## Tuning the minimum direct gap of PbAs2S4 (Pnma) by pressure

For PbAs2S4 (Pnma), the question was at which pressure its minimum direct gap would equal 0.70 eV, to within 0.01 eV. Runs with PBE in GPAW were made to answer it. Runs were possible at 0, 2, 4 and 8 GPa and at no intermediate or further settings.

The first run, at 0 GPa, gave 0.93 eV. Since the first run was at the limit of the range and gave too high a value, every remaining candidate lay on one side of it. The following run used 2 GPa and returned 0.87 eV. A linear estimate from the last two runs put the target at about 7.7 GPa, so the next run was made at the nearest available setting, 8 GPa. It gave 0.71 eV. The result lay within the tolerance of the target, so the search for 0.70 eV was complete after three runs.